The task is to find the biaxial strain in the (110) plane that gives ZnAl6Hg (P4/mmm) an in-plane stress of 1.31 GPa, to within 0.06 GPa. The runs use PBEsol in VASP. Calculations are available only at the following settings: -2.4, -1.2, +1.2 and +2.4 %.

The search begins at +2.4 %, with a result of 1.50 GPa.

So far the result is too high. It is known that more stretching needs more tensile stress. The search therefore continues with +1.2 % and obtains 1.35 GPa.

That falls within the tolerance, which ends the search. It took two runs in total.